To find a crystal among 11 crystals of space group I-42d whose band gap is 4.005 eV, within 0.100 eV, we run r2SCAN+D3(BJ) calculations in GPAW for one candidate at a time. All structures were first relaxed with PBEsol and then used as they were.

Below we list the mean atomic mass of all candidates, which is already known.

| candidate | mean atomic mass (u) |
|---|---|
| LiAlTe2 | 72 |
| MgSiN2 | 20 |
| GaCuSe2 | 73 |
| GaAgTe2 | 108 |
| CdSnAs2 | 95 |
| Ge2SiN4 | 33 |
| ZnGeP2 | 50 |
| LiGaTe2 | 83 |
| GaCuTe2 | 97 |
| ZnGeN2 | 42 |
| AlCuS2 | 39 |

The choice is guided by a trend seen in earlier results for crystals of space group I-42d: a higher mean atomic mass mostly comes with a smaller band gap.

We begin with GaCuSe2, which gives 0.581 eV.

The result is too low. Following the rule of thumb, we pick MgSiN2, which has a lower mean atomic mass of 20 u, and obtain 4.066 eV.

It matches the target of 4.005 eV, and the search stops with this crystal.